For GaCuO2 (Cmc2_1), the pressure is varied until the change in volume per atom comes to -4.949 % within 0.200 %. Method: LDA, program: SIESTA 5.4.2. The available settings are limited to 2.5, 5, 7.5 and 10 GPa.

A first run at 10 GPa gives -6.449 %. The first run was made at an end of the available range and gave a value that was too low, so only settings on one side remain. 5 GPa was run next and gave -3.549 %. A straight line through the last two runs reaches the target at about 7.4 GPa. The nearest available setting, 7.5 GPa, gives -5.023 %. The value is within the tolerance, and the search was stopped here, after three runs.